## Biaxial strain in the (100) plane as a route to a target density in Ni3PtSi2Ge2 (Pm)

Calculations with PBE in VASP 6.6.1 are used to find at which biaxial strain in the (100) plane the density of Ni3PtSi2Ge2 (Pm) comes to 8.57 g/cm³, within 0.01 g/cm³. Runs could be performed at 0, +0.5, +1 and +1.5 % and at no other settings.

The first run, at +1 %, gives 8.53 g/cm³.

The value so far was too low. Since stretching a crystal usually lowers its density, the next run moved to +0.5 %, which gave 8.57 g/cm³.

Since this is within the tolerance of the target value, the search was complete after two runs.